# Finding the pressure that gives MgTi2NiO6 (R3) the wanted mean nearest-neighbour distance

Here the target is a mean nearest-neighbour distance of 1.903 Å for MgTi2NiO6 (R3), within 0.001 Å, and the quantity we vary is the pressure. Calculations are done with PET-OMat-S in UPET. Keep in mind that calculations are available only at 0, 2.5, 5 and 7.5 GPa, so the answer has to be one of these settings.

Starting at 0 GPa, we find 1.915 Å. So far the result is too high. Recall that pressure usually brings the atoms closer together. Following that, we try 2.5 GPa next and obtain 1.909 Å. From the last two runs, a linear estimate gives roughly 5.0 GPa. The closest available choice is 5 GPa, where we find 1.903 Å. This meets the target of 1.903 Å within the tolerance, so no further runs are needed.